# Determination of the biaxial strain in the (0001) plane required for a target density in Ru (hcp)

The aim was to identify the biaxial strain in the (0001) plane at which Ru (hcp) has a density of 12.334 g/cm³, within 0.030 g/cm³. To this end, PBEsol calculations were carried out with Quantum ESPRESSO. Runs can be performed only at the settings -1.6, -0.8, 0, +0.8 and +1.6 %, and no intermediate values are accessible.

A first run at 0 % gave 12.614 g/cm³. The value obtained so far was too high. Since stretching a crystal usually lowers its density, the search moved to +0.8 %, which gave 12.472 g/cm³. From a straight line through the two most recent points, the target is expected at about +1.58 %. The run at +1.6 %, the nearest available setting, yielded 12.334 g/cm³. The target of 12.334 g/cm³ is thus met within the tolerance, and the search was concluded after three runs.